The question is at which pressure the density of TiH2 (fluorite) reaches 3.938 g/cm³, within 0.010 g/cm³. I answered it with PBE calculations in VASP. I can only run it at 0, 3, 6 and 9 GPa.

The first run, at 0 GPa, gives 3.831 g/cm³. The current value is too low. The relevant fact here is that pressure raises the density. Following it, the next setting is 6 GPa. That run gives 3.985 g/cm³. Drawing a straight line through the last two points puts the target near 4.2 GPa. The nearest setting I can use is 3 GPa. It gives 3.910 g/cm³. I ran out of settings to try. The target of 3.938 g/cm³ is bracketed by 3 GPa and 6 GPa, which sit next to each other. Neither result is close enough. The best available is 3 GPa, at 3.910 g/cm³. Drawing a straight line between the two results, the target would fall at about 4.1 GPa.